For 14 crystals that contain tantalum, the shear modulus is calculated successively with MACE-MPA-0 in MACE until one is found with a value of 185.1 GPa, within 6.0 GPa.

For each candidate the volume per atom is known from prior calculations, as set out below.

```
candidate,structure,volume per atom (Å³)
Li2TaNbS6,Pmc2_1,20.602
TaVC2,P2/m,10.206
TaNb2N5,Cmc2_1,13.106
Ti3TaSi2Ge2,Pmmm,15.770
Mg4Ta2O9,P3c1,11.200
TaCo3Ru2,P3m1,13.188
TaC,NiAs type,11.624
Li3TaTe2Se2,Cc,34.012
TiTa2Co8Mo,P3m1,12.529
Ta4Fe4BiSb3,P-43m,17.301
TaNbSiC,Pmm2,14.532
Li2TaSbO6,R3,10.839
Ti4TaNbAl9Mo,Pmmm,15.988
ScTaO4,I4_1md,12.213
```

Prior results for crystals that contain tantalum suggest that the shear modulus is mostly lower where the volume per atom is larger, and the search makes use of this relation. The initial candidate, ScTaO4, gives a value of 87.2 GPa. Since the value falls short of the target, the search turns to a crystal with a smaller volume per atom, namely TaVC2 (10.206 Å³). The result is 182.9 GPa. The result matches the target of 185.1 GPa, so this crystal is the one sought, found after two runs.